Target: a volume per atom of 25.84 Å³, within 0.50 Å³, among 13 crystals that contain tantalum. Each candidate is calculated separately with PBE+D3(BJ) in VASP. Candidates and their known mean atomic mass:

| candidate | structure | mean atomic mass (u) |
|---|---|---|
| TaSbP2Cl2 | P-6m2 | 72.6 |
| TaGaSe2S2 | Pm | 78.8 |
| TaBiSe2S2 | P3m1 | 102.0 |
| TaMoSeS3 | P-6m2 | 75.3 |
| Ta2NbMoS8 | P-6m2 | 67.3 |
| Ta2Se3S | R3m | 105.1 |
| TaNb3O8 | P2/m | 49.0 |
| TiTaMo2S8 | P3m1 | 56.4 |
| TaMo3Te3Se5 | Pm | 103.9 |
| TaWSeS3 | Cm | 90.0 |
| TaTe2 | R-3m | 145.4 |
| TaInSe4 | P2/m | 101.9 |
| TaNbO4 | Cm | 56.3 |

In earlier results for crystals that contain tantalum, mean atomic mass and volume per atom mostly rise together, with a higher mean atomic mass corresponding to a larger volume per atom. Candidates are chosen accordingly. The search begins with TaSbP2Cl2, for which the calculated volume per atom is 23.00 Å³. Below target, so the next choice is TaWSeS3, with a higher mean atomic mass of 90.0 u. It yields 18.47 Å³. The result for TaWSeS3 moved away from the target, against the rule of thumb. The mean atomic mass is therefore not all that counts. The search continues. Since the result falls short of the target, the search turns to TaTe2, whose mean atomic mass is higher, at 145.4 u. Its result is 25.86 Å³. With a deviation from 25.84 Å³ inside the tolerance, this crystal is the one sought.